## Choosing the share of As replaced by Sb that gives TaAsO4 (Pnna) its target band gap

The band gap of TaAsO4 (Pnna) is to be brought to 3.035 eV, within 0.010 eV, by choosing the share of As replaced by Sb. Each run is a PBE calculation in VASP. Restrict the search to 0, 25, 50, 75 and 100 %, since these are the only settings at which runs can be carried out.

The first run, at 25 %, gives 2.872 eV. The result is too low. To find the direction a second run is needed: at 50 % it gives 2.905 eV. The last step went the right way but not far enough, so we go on to 100 %. It gives 3.039 eV. The result agrees with the target of 3.035 eV within the tolerance, so no further runs are needed.